The target is a maximum zone-centre phonon frequency without LO shift of 286.6 cm⁻¹ for Na2O (antifluorite). A deviation of up to 0.7 cm⁻¹ is acceptable. We change the strain along [001] under uniaxial stress and calculate with PBEsol in Quantum ESPRESSO 7.5. Only the following settings can be chosen for a run: -3, -2, -1 and 0 %.

Our starting point is 0 %. There the calculation gives 281.4 cm⁻¹.

A result that is too low at the outermost setting leaves only one direction open. The subsequent run therefore used −1 %, for which the value was 286.3 cm⁻¹. That is what we wanted. The target of 286.6 cm⁻¹ is reached within the tolerance, and the search ends after two runs.